There are 9 candidates, all crystals of space group C2/m. The goal is a Debye temperature of 892.30 K, with a tolerance of 30.00 K. Calculations use PBE in the unnamed code, one crystal at a time.

Earlier calculations supply the volume per atom for each candidate. The table below gives them.

\begin{tabular}{lr}
\hline
candidate & volume per atom (Å³) \\
\hline
Sc6AlN7 & 11.106 \\
YAl5N6 & 9.576 \\
InCu7O4 & 14.723 \\
CaMg2AsN & 21.683 \\
Mg4Zn3O7 & 9.853 \\
K2MgFeF6 & 14.139 \\
Pb6Te2SeS3 & 30.208 \\
Al2Ga3InN6 & 9.903 \\
Pb7SeS6 & 27.526 \\
\hline
\end{tabular}

Earlier results cover crystals of space group C2/m. In these, the Debye temperature is mostly lower where the volume per atom is larger. The search uses this as a guide. Candidate one is InCu7O4. Result: 163.29 K. Too low. Mg4Zn3O7, with a smaller volume per atom of 9.853 Å³, comes next. It yields 657.72 K. The result falls short of the target. So the search moves to a smaller volume per atom, picking YAl5N6 (9.576 Å³). The result is 885.22 K. The result matches 892.30 K. This crystal is the answer.